Using SIESTA 5.4.2 with vdW-DF-cx, candidates among 10 crystals that contain silicon are calculated one by one until one has a minimum direct gap of 2.5 eV, within 0.1 eV. The crystal structures were relaxed beforehand with PBEsol.

For each candidate the table gives the mean atomic mass, which is known beforehand.

| candidate | structure | mean atomic mass (u) |
|---|---|---|
| SnSiO4 | P2 | 35.13 |
| ZrSi5N8 | I-4 | 24.55 |
| Hf3Si3N8 | R3 | 52.27 |
| LaScSi2O7 | C2 | 32.00 |
| SiO2 | P4_12_12 | 20.03 |
| SiC | P6_3mc | 20.05 |
| Si3N4 | Fd-3m | 20.04 |
| SiGe5N8 | Pm | 35.95 |
| Si2SnPbO8 | Pm | 42.51 |
| Zr2SiGeO8 | I-4 | 34.26 |

Guide for the choice: in earlier results for crystals that contain silicon, a higher mean atomic mass mostly comes with a smaller minimum direct gap. Run 1 is SiO2. Result: 5.7 eV. The result is above target. Next comes Si2SnPbO8, whose mean atomic mass is higher at 42.51 u, and it gives 0.7 eV. A straight line through the last two results puts the target at a mean atomic mass of about 34.42 u. Nearest among those left is Zr2SiGeO8 (34.26 u), which gives 4.2 eV. Linear estimate: target at a mean atomic mass near 38.27 u. Of the remaining candidates, SiGe5N8 at 35.95 u comes closest. Result: 2.5 eV. This crystal fits the target, and the search ends after four runs.